Our task is to locate the biaxial strain in the (001) plane that brings the phonon-limited hole mobility at 300 K normal to the strained plane of Be2C (antifluorite) to 1576 cm²/(V s), within 40 cm²/(V s), by means of PBEsol calculations in Quantum ESPRESSO. Mobilities combine HSE06 bands (VASP) with GGA electron–phonon couplings (Quantum ESPRESSO). Runs may be carried out at -1.6, 0, +0.8 and +1.6 %, and at no other settings.

At 0 %, the initial run gives 882 cm²/(V s).

Because the value is too low and its dependence on the setting is not yet known, a second run follows at −1.6 %. It gives 1572 cm²/(V s). The result is within the tolerance, so the target of 1576 cm²/(V s) is met and no further runs are needed.